This search addresses the shear strain between [100] and [010] at which TiZnTl2S4 (C2/m) attains a mean nearest-neighbour distance of 2.572 Å (tolerance 0.001 Å), using GPAW at the PBE level. Calculations were restricted to 0, +1.5, +3 and +4.5 %.

At +1.5 %, a value of 2.583 Å is obtained. Being too high, this value is followed by a second run at 0 %, which is needed to determine the direction of change and gives 2.588 Å. From a straight line through the two most recent results, the target is expected at about +4.8 %. At +4.5 %, the nearest available setting, 2.572 Å is obtained. The tolerance is therefore satisfied, and the search was completed after three runs.